### Matching a chosen bulk modulus within crystals that contain zirconium

One at a time, 14 crystals that contain zirconium are calculated with PET-OMat-S in UPET 0.3.1 until one has a bulk modulus of 170 GPa, within 7 GPa.

Each candidate has a known formation energy from earlier calculations. They are as follows.

```
candidate        structure  formation energy (eV/atom)
ZrTi2N3               Cmcm                     -1.7392
ZrMoN2               P-3m1                     -0.8738
ZrTiTaN3              P3m1                     -1.5050
Sc2ZrAs2Se2           Pmmm                     -1.2481
CaLiZr2Pt12         I4/mmm                     -0.7845
ZrV2N3               P-3m1                     -1.2234
ZrTi2NbSi6Ge2           C2                     -0.4913
Sr3Zr3Co2Ni2            Cm                      0.0921
ZrC            zinc blende                     -0.2991
ZrTiSi2             Pmn2_1                     -0.8390
Zr5TiN6               Pmmm                     -1.7828
ZrWMo2Si4             Pmm2                     -0.2377
Zr2AgC            P6_3/mmc                     -0.5014
ZrHf2C2N              P2/m                     -1.3163
```

In earlier results for crystals that contain zirconium, the bulk modulus was mostly lower where the formation energy was higher. This rule, limited to crystals that contain zirconium, informs the selection. First candidate: ZrHf2C2N. It gives 236 GPa. Since the value is too high, CaLiZr2Pt12 is chosen for its higher formation energy of -0.7845 eV/atom. Its result is 176 GPa. The crystal matches the target of 170 GPa, so no further crystals need checking.